# Tuning the lattice parameter a of TaNbO5 (I4mm) through the pressure

To find the pressure at which TaNbO5 (I4mm) attains a lattice parameter a of 5.2578 Å, within 0.0020 Å, we performed a series of PBE calculations with VASP 6.6.1. Since runs are possible only at 0, 2, 4, 6 and 8 GPa, the answer is restricted to these values.

We began at 8 GPa, where the calculation yields 5.2438 Å. It is known that pressure usually shortens the lattice parameters. As the current result was too low, this pointed to 4 GPa as the next setting, and the run there gave 5.2573 Å. This is close enough to the target of 5.2578 Å to fall within the tolerance, which ended the search.